For HfSe2 (P2_1/c), the lattice parameter b should reach 6.51 Å, within 0.01 Å. The task is to find the share of Hf replaced by Ti at which this happens. Each run is an MS0 calculation in VASP. We were limited to runs at 0, 25, 50, 75 and 100 %.

At 0 %, the first run gives 6.65 Å. A value above the target at the end of the range leaves only one direction open. The run with 25 % comes next and gives 6.58 Å.

I drew a straight line through the last two results. It meets the target at about 50 %. The nearest setting is 50 %, which gives 6.50 Å. This result is within the tolerance of the target. The search ends here.